## Finding the pressure that gives SiC (wurtzite) a chosen width of the top valence band

The question is which pressure gives SiC (wurtzite) a width of the top valence band of 3.98 eV, with a tolerance of 0.02 eV. Runs with PBE in the unnamed plane-wave code settle it. The setting must come from the list -2, -1, 0, 3, 7, 15, 30, 50, 75 and 100 GPa, as these are the only values at which a run is possible.

The search opens with a run at 7 GPa. It yields 3.94 eV. Too low a value and only one run leave the direction open. A second calculation at −1 GPa returns 3.83 eV. The previous step moves away from the target. We therefore run at 15 GPa, on the opposite side, and obtain 3.98 eV. The value falls within the tolerance, which concludes the search.

The runs discussed so far are summarised in the following table, in chronological order.

```json
[
  {"pressure (GPa)": 7, "top valence band width (eV)": 3.94},
  {"pressure (GPa)": -1, "top valence band width (eV)": 3.83},
  {"pressure (GPa)": 15, "top valence band width (eV)": 3.98}
]
```